This search covers 11 films that contain phosphorus. The goal is an electron affinity of 6.44 eV within 0.10 eV, and candidates are calculated one after another using r2SCAN in VASP. Before these calculations, all structures had been relaxed with PBEsol. From earlier calculations, the band gap of each candidate is already known:

```
candidate         crystal structure                    film  band gap (eV)
AlPO4(001)                     P2_1                   4.5 Å          6.396
Al2Ga3P5(11-20)                 R3m                   5.8 Å          0.659
Mg3P2(11-20)                  P-3m1                   6.2 Å          1.117
Na3P(0001)                 P6_3/mmc                   4.4 Å          0.772
Ba2CuP2S2O6(001)                  –  13 Å, S at the surface          0.257
AlInAsP(11-20)                  R3m                   6.1 Å          0.725
Al2SbP(11-20)                   R3m                   4.1 Å          2.131
AlGa2AsP2(010)                   Cm                   7.8 Å          1.446
Al4SbAs2P(11-20)                R3m                   4.1 Å          2.145
CaCuP(11-20)               P6_3/mmc                   4.0 Å          1.121
Al3As2P(100)                  I-4m2                   7.9 Å          1.464
```

For films that contain phosphorus, previous results indicate that the electron affinity mostly falls as the band gap rises: a larger band gap tends to mean a smaller electron affinity. The choice of candidate follows this trend.

1. The first candidate is AlGa2AsP2(010), and its electron affinity comes out at 4.17 eV.
2. That is below the target, so the next candidate should have a smaller band gap: Ba2CuP2S2O6(001), whose band gap is 0.257 eV. It gives 6.43 eV.

That meets the requirement, and this crystal is the one the search was after. The search took two runs.